# Setting the in-plane stress of BaPb3 (R-3m) by varying the biaxial strain in the (0001) plane

The aim is an in-plane stress of -1.0 GPa for BaPb3 (R-3m), within 0.1 GPa. The biaxial strain in the (0001) plane required is searched for with PET-OMat-S in UPET. Calculations are available for -1.6, -0.8, +0.8 and +1.6 % only.

A first run at -0.8 % gives -0.5 GPa.

The result is too high, and more stretching needs more tensile stress. The next setting is therefore -1.6 %, for which -1.0 GPa is obtained. This result lies within the tolerance, so no further runs are made.